The 13 candidates are crystals of space group Cm, and the aim is a maximum zone-centre phonon frequency without LO shift of 267.1 cm⁻¹ within 20.0 cm⁻¹. Calculations use PET-OMAD-S in UPET, one candidate per run. Known mean nearest-neighbour distance of the candidates, from previous calculations:

| candidate | mean nearest-neighbour distance (Å) |
|---|---|
| TiWN | 2.0628 |
| Si5Ge5Sn2 | 2.4413 |
| Ag2HgSnSe3S | 2.5175 |
| AlGa7As5P3 | 2.3912 |
| Na4Sb3Br3 | 2.8455 |
| TaSi2Ge2C | 2.0856 |
| TaReWP3 | 2.4331 |
| Zr2HfWC4 | 2.2415 |
| Al3Ga3AsN5 | 1.9476 |
| MgAl4SnN6 | 1.9146 |
| AlGaIn4P6 | 2.4596 |
| Sc2AsN | 2.2094 |
| YSc4InN6 | 2.2348 |

Previous results for crystals of space group Cm indicate that a larger mean nearest-neighbour distance mostly comes with a lower maximum zone-centre phonon frequency without LO shift. Candidates were chosen with this in mind.

1. The first candidate is MgAl4SnN6, with a maximum zone-centre phonon frequency without LO shift of 736.6 cm⁻¹.
2. Too high. Next comes Ag2HgSnSe3S, whose mean nearest-neighbour distance is larger (2.5175 Å). Result: 304.5 cm⁻¹.
3. Above target, so the next candidate has a larger mean nearest-neighbour distance: Na4Sb3Br3 at 2.8455 Å, giving 195.0 cm⁻¹.

Result of the search: no match. The mean nearest-neighbour distance of the wanted crystal is bounded by the results so far and by the search rule to the range from 2.5175 Å to 2.8455 Å. The untried candidates include no crystal in this range. The closest value, 304.5 cm⁻¹, was obtained for Ag2HgSnSe3S.